Calculations with PET-MAD-S 1.6+D3(BJ) in UPET were used to find the share of P replaced by As at which AlP (zinc blende) has a mean nearest-neighbour distance of 2.3579 Å, within 0.0040 Å. The settings at which runs are possible are limited to 0, 25, 50, 75 and 100 %.

First, a run at 50 % was made, giving 2.3920 Å. Too high a value was obtained, and one run does not show which way to go. A second run at 0 % gave 2.3601 Å. The target of 2.3579 Å is met within the tolerance, so no further runs were needed.